Calculations with LDA, performed in PySCF, are used to determine the pressure at which AlCdS2Cl (P2/m) attains a minimum direct gap of 1.52 eV, within 0.01 eV. The structures used here had been relaxed previously with a separate method, r2SCAN. No settings other than 0, 1.5, 3 and 4.5 GPa are accessible to calculation.

Starting at 4.5 GPa, the calculation gives 1.56 eV.

At the limit of the range the value obtained was higher than required. The search therefore moves inward to 1.5 GPa, for which the calculation gives 1.43 eV.

Drawing a straight line through the two latest results gives about 3.6 GPa for the target. The run is made at 3 GPa, the nearest available setting, and yields 1.50 eV.

For 3 GPa the result was 1.50 eV, the closest obtained to the target of 1.52 eV. It nevertheless lies outside the tolerance, as does the result for the other neighbouring setting, and no setting between 3 GPa and 4.5 GPa is available. Linear interpolation between them gives about 3.5 GPa.

The following table gives all runs in order of execution.

\begin{tabular}{lr}
\hline
pressure (GPa) & minimum direct gap (eV) \\
\hline
4.5 & 1.56 \\
1.5 & 1.43 \\
3 & 1.50 \\
\hline
\end{tabular}